Calculations with r2SCAN (unnamed code) were run on one candidate after the other to find which of 13 films that contain manganese has a maximum atomic spin moment of 3.659 μB, with a tolerance of 0.060 μB. For reference, the table below lists the mean nearest-neighbour distance of all candidates, taken from earlier calculations.

| candidate | crystal structure | film | mean nearest-neighbour distance (Å) |
|---|---|---|---|
| Mn5Al3Co10Sn2(110) | – | 10 Å, Sn at the surface | 2.422 |
| MnPt3(111) | Cu3Au type | 4.5 Å | 2.720 |
| V2Mn2O7(010) | C2/m | 12.8 Å | 1.776 |
| MnGaNi2(100) | – | 8 Å, Mn at the surface | 2.465 |
| MnZn4Se5(11-20) | R3m | 6.1 Å | 2.412 |
| Mn5Al3Co10Si2(110) | – | 10 Å, Si at the surface | 2.383 |
| MnNi3(311) | Cu3Au type | 4.2 Å | 2.338 |
| MnAlCo2(110) | Heusler | 9.9 Å | 2.434 |
| MnZn2CdO4(110) | – | 9 Å, Mn at the surface | 2.113 |
| MnRhSb(110) | half-Heusler | 6.4 Å | 2.580 |
| Mn2ZnO6(10-10) | P-31m | 12.4 Å | 1.770 |
| MnNiF6(11-20) | R-3 | 9.9 Å | 1.809 |
| MnAl2Ni(110) | P4/mmm | 4.0 Å | 2.488 |

In earlier results for films that contain manganese, a larger mean nearest-neighbour distance usually came with a larger maximum atomic spin moment. Candidates were selected with this in mind.

The search opens with MnPt3(111), whose maximum atomic spin moment comes out at 4.265 μB.

The value lies above the target. The search therefore moves to Mn5Al3Co10Si2(110), whose mean nearest-neighbour distance of 2.383 Å is smaller, and obtains 3.633 μB.

This crystal is therefore the one sought, and the search ends here.